For Ag2PdSn (P2_1/m), the shear strain between [010] and [100] is sought that gives a mean nearest-neighbour distance of 2.7795 Å, with a tolerance of 0.0010 Å. All runs use PBEsol in VASP 6.6.1. The protocol allows calculations at 0, +1.5, +3 and +4.5 % and at no intermediate or further settings.

First setting: 0 %. Result: 2.7915 Å. The first run used an end setting of the range and its result was too high, so only settings on one side remain. The next is +1.5 %, which gives 2.7867 Å. The change was in the right sense but too small. A run further along, at +3 %, yields 2.7819 Å. Not far enough yet. The next setting, +4.5 %, lies further in the same direction and returns 2.7765 Å. No setting meets the tolerance. The target of 2.7795 Å lies between the results for the neighbouring settings +3 % and +4.5 %, but neither result is close enough. The nearer is +3 %, with 2.7819 Å. A straight line between the two results reaches the target at about +3.7 %.